# Searching crystals with the zinc-blende structure for a target melting point

Which of these 9 crystals with the zinc-blende structure has a melting point of 2221.14 K, give or take 60.00 K? We go through them one by one, computing the melting point with r2SCAN in VASP 6.6.1. A machine-learned potential gave a first melting point, which was then corrected to r2SCAN.

The earlier calculations give us the shear modulus of every candidate, as the table shows:

```json
[
  {"candidate": "AlSb", "shear modulus (GPa)": 32.3},
  {"candidate": "MgSe", "shear modulus (GPa)": 18.0},
  {"candidate": "InAs", "shear modulus (GPa)": 28.8},
  {"candidate": "CdS", "shear modulus (GPa)": 17.0},
  {"candidate": "AlP", "shear modulus (GPa)": 52.0},
  {"candidate": "HgS", "shear modulus (GPa)": 14.4},
  {"candidate": "HgTe", "shear modulus (GPa)": 13.8},
  {"candidate": "AlAs", "shear modulus (GPa)": 45.2},
  {"candidate": "BP", "shear modulus (GPa)": 175.4}
]
```

What guides the choice is a trend in earlier results for crystals with the zinc-blende structure: where the shear modulus is higher, the melting point is mostly higher too.

1. Beginning with InAs, we get a melting point of 1287.58 K.
2. We're below the target, so we pick AlP, whose shear modulus of 52.0 GPa is higher. That gives 2243.59 K.

This is the one we wanted, and the search ends after two runs.